# ZnCdSeS (R3m): adjusting thickness of a film with (11-20) faces to obtain a required electron affinity

The electron affinity of ZnCdSeS (R3m) is to be brought to 3.96 eV, within 0.01 eV, by adjusting the thickness of a film with (11-20) faces. All runs use PBEsol in the unnamed plane-wave code. The runs were restricted to 6, 8, 10 and 12 Å, and no other settings can be evaluated.

The first run, at 12 Å, gives 4.23 eV. An extreme setting was used for the first run, and the resulting value exceeded the target. The remaining settings all lie on one side of it. Of these, 8 Å came next and gave 4.09 eV. The last step went in the right direction but not far enough, so 6 Å is tried next. It gives 3.96 eV. This lies within the tolerance, and the search ends here.